Calculations with PBE in CP2K determine the pressure that brings the lattice parameter a of ScRu (CsCl type) to 3.22 Å within 0.01 Å. Of all settings, only 0, 4, 8, 12 and 16 GPa can be used for runs.

Starting at 12 GPa, the result is 3.14 Å. Current value: too low. Because pressure usually shortens the lattice parameters, the search moves to 4 GPa and obtains 3.19 Å. A straight line through the last two runs reaches the target at about −0.8 GPa. The nearest available setting, 0 GPa, gives 3.21 Å. That matches 3.22 Å within tolerance, and the search stops here, after three runs.

The runs described above, in order:

| pressure (GPa) | a (Å) |
|---|---|
| 12 | 3.14 |
| 4 | 3.19 |
| 0 | 3.21 |